The task is to find the share of V replaced by Hf at which TiV3Mo8 (P-4m2) has a density of 8.661 g/cm³, to within 0.200 g/cm³. The calculations use PET-OMat-S in UPET. Only the settings 0, 33.3, 66.7 and 100 % are available for runs.

At 66.7 %, the first calculation yields 9.762 g/cm³.

Too high, but a single point does not tell the direction. The second run, at 33.3 %, gives 8.977 g/cm³.

The step helped but was too small. At 0 % the result is 8.154 g/cm³.

The settings 0 % and 33.3 % are neighbours, and the target of 8.661 g/cm³ lies between their results. Neither result is within the tolerance. The closest is 33.3 %, with 8.977 g/cm³. A straight line between the two results reaches the target at about 21 %.

For reference, the runs described so far appear below in the order they were made.

| share replaced (%) | density (g/cm³) |
|---|---|
| 66.7 | 9.762 |
| 33.3 | 8.977 |
| 0 | 8.154 |